The target is a density of 8.317 g/cm³ for SrTiNi2Bi2 (R3m), with a tolerance of 0.010 g/cm³, and the setting to be varied is the biaxial strain in the (0001) plane. The calculations are done with PBEsol in VASP. Only the settings -1.6, -0.8, 0, +0.8 and +1.6 % are available for the runs.

Starting at 0 %, the calculation returns 8.447 g/cm³. So far the value is too high. Since stretching a crystal usually lowers its density, the next setting should lie on the side that corrects this, and +0.8 % was chosen. It gave 8.385 g/cm³. A linear estimate from the last two points puts the target at roughly +1.68 %. The next run is therefore made at +1.6 %, the nearest available setting, and gives 8.320 g/cm³. The result of 8.320 g/cm³ at +1.6 % is within the tolerance, and +1.6 % is taken as the answer. In all, three runs were needed.